**Selecting from crystals of two elements by maximum zone-centre phonon frequency without LO shift**

Which of 11 crystals of two elements has a maximum zone-centre phonon frequency without LO shift of 254.2 cm⁻¹, within 10.0 cm⁻¹? The search answers this by calculating one candidate at a time with PBEsol+D3 in SIESTA. The table shows the mean nearest-neighbour distance for each candidate. These values were obtained in earlier calculations.

\begin{tabular}{lrr}
\hline
candidate & structure & mean nearest-neighbour distance (Å) \\
\hline
GaSb & wurtzite & 2.644 \\
GaAs & wurtzite & 2.453 \\
AlN & wurtzite & 1.888 \\
AlN & rock salt & 2.020 \\
CdF2 & fluorite & 2.332 \\
BaBr2 & Pnma & 3.229 \\
ZnSe & wurtzite & 2.440 \\
BaF2 & fluorite & 2.656 \\
KCl & rock salt & 3.125 \\
GaP & zinc blende & 2.358 \\
CsCl & rock salt & 3.440 \\
\hline
\end{tabular}

Among crystals of two elements, a larger mean nearest-neighbour distance mostly goes with a lower maximum zone-centre phonon frequency without LO shift. The search uses this to pick candidates.

1. BaBr2 is calculated first. It gives 141.1 cm⁻¹.
2. Too low a value calls for a smaller mean nearest-neighbour distance. The next candidate is KCl, at 3.125 Å. The result is 139.3 cm⁻¹.
3. The result for KCl departs from the expected trend. The mean nearest-neighbour distance does not account for everything. Further candidates follow. Being below the target, this points to a crystal with a smaller mean nearest-neighbour distance, and BaF2, at 2.656 Å, yields 248.6 cm⁻¹.

The result matches the target of 254.2 cm⁻¹ within the tolerance. The search ends with this crystal.